Target: a density of 6.030 g/cm³ for Li2TaNbO6 (R3), within 0.006 g/cm³. Setting varied: strain along [1-100] under uniaxial stress. Method: PET-OMAD-S in UPET 0.3.1. Keep in mind that the calculations are available at 0, +0.8, +1.6 and +2.4 % and at no other settings.

A first calculation at 0 % returns 6.068 g/cm³.

At this point the result is too high. It is known that stretching a crystal usually lowers its density. Following that, the next run uses +1.6 %, and the value there is 6.013 g/cm³.

Fitting a straight line to the last two runs gives about +1.11 %. The nearest available setting, +0.8 %, yields 6.041 g/cm³.

Neither +0.8 % nor +1.6 % gives a result within the tolerance, although the target of 6.030 g/cm³ falls between them and no setting lies in between. The nearer one is +0.8 %, with 6.041 g/cm³. Linear interpolation suggests the target would be reached at about +1.11 %.